To find the biaxial strain in the (010) plane that gives Na2CaSnO4 (C2/m) an in-plane stress of 2.38 GPa (within 0.30 GPa), I ran Quantum ESPRESSO with PBEsol at several settings. We can only run it at -1.6, -0.8, +0.8 and +1.6 %.

I started at −1.6 %. That gave −2.93 GPa.

The value is too low. From physics, more stretching needs more tensile stress. So the next run uses −0.8 %. The result is −1.46 GPa.

Drawing a straight line through the last two points gives about +1.29 %. The closest I could run was +1.6 %, which gave 2.50 GPa.

This lies within the tolerance of the target. The search took three runs.

Below is each run I described, in the same order.

```
strain (%)	in-plane stress (GPa)
-1.6	-2.93
-0.8	-1.46
1.6	2.50
```